The aim here is a mean nearest-neighbour distance of 3.3697 Å for La2Bi (I4/mmm), accurate to 0.0004 Å, and the setting to vary is the biaxial strain in the (001) plane. All runs use MACE-MPA-0 in MACE 0.3.16. The calculations are limited to a fixed set of settings, namely 0, +0.75, +1.5 and +2.25 %, and no values in between are available.

We begin at 0 % and obtain 3.3687 Å. The value so far is too low. Since stretching a crystal usually moves its atoms apart, the next setting should lie on the side this indicates, and so we take +1.5 %, which gives 3.3738 Å. The target lies between the results at 0 % and +1.5 %, so we try +0.75 %, which lies between them. It gives 3.3709 Å. No available setting meets the tolerance. The target of 3.3697 Å lies between the results for the neighbouring settings 0 % and +0.75 %, yet both miss it by too much. The nearest is 0 %, with 3.3687 Å, and linear interpolation places the target at roughly +0.34 %.

It helps to have the runs side by side, so here they are in the order in which they were performed.

| strain (%) | mean nearest-neighbour distance (Å) |
|---|---|
| 0 | 3.3687 |
| 1.5 | 3.3738 |
| 0.75 | 3.3709 |